At which biaxial strain in the (001) plane does the Fermi velocity of TiN (rock salt) reach 6.59 ×10⁵ m/s, within 0.02 ×10⁵ m/s? We answer this with RPBE calculations in SIESTA. The accessible settings are restricted to -2, -1, 0, +1 and +2 %.

The first run, at 0 %, gives 6.88 ×10⁵ m/s. This is too high, and one run does not show the direction, so a second run follows at -2 %. It gives 7.08 ×10⁵ m/s.

A linear estimate from the last two runs points to about +2.9 %. We run the nearest setting, +2 %, and obtain 6.59 ×10⁵ m/s. This meets the target of 6.59 ×10⁵ m/s within tolerance, ending the search after three runs.